## Strain along [010] under uniaxial stress as a control on the band gap of Li5PS4Cl2 (Amm2)

For Li5PS4Cl2 (Amm2), the question is which strain along [010] under uniaxial stress yields a band gap of 2.439 eV within 0.010 eV. Calculations with LDA, carried out in GPAW 26.7.0 with local orbitals, provide the answer. Before these calculations, the crystal structures had been relaxed with PBEsol. No settings other than -4.5, -3, -1.5 and 0 % were considered in the runs.

Starting at 0 %, the result is 2.651 eV. With the extreme setting already giving too high a value, the search can only proceed in one direction. The next run therefore uses -3 %, and the value it gives is 2.516 eV. The last two runs, joined by a straight line, point to roughly -4.7 %. At -4.5 %, the closest setting available, the value is 2.445 eV. The value falls within the tolerance, and the search stops here, having used three runs.